Which of 11 crystals that contain silicon has a Debye temperature of 647.99 K, within 20.00 K? The Debye temperature is calculated with PET-OMat-S in UPET 0.3.1, one candidate at a time. Each candidate's mean atomic mass is known in advance and listed below.

```
candidate,structure,mean atomic mass (u)
ZrSi2N3,P-3m1,32
MgZnSiGeN4,P1,31
HfTaCo4Si4,Cmmm,71
Pd3Pt3Si2Ge,P-62m,115
CdCuAgSiTe4,I-4,103
Si9C,Imm2,26
Si6PbC,P1,48
HfNb2WSi4,Pm,83
VMo4Si2Ge,I4/mcm,70
Hf2NbNiSi4,Pm,78
ZrHfTi4V2Si8,Cmmm,49
```

Within crystals that contain silicon, earlier results indicate that the Debye temperature is mostly lower where the mean atomic mass is higher. This guides which candidate comes next.

The first run, on CdCuAgSiTe4, yields 184.16 K.

The value falls short of the target, which points to a lower mean atomic mass. Si9C, with 26 u, gives 655.76 K.

This is the crystal the search was looking for.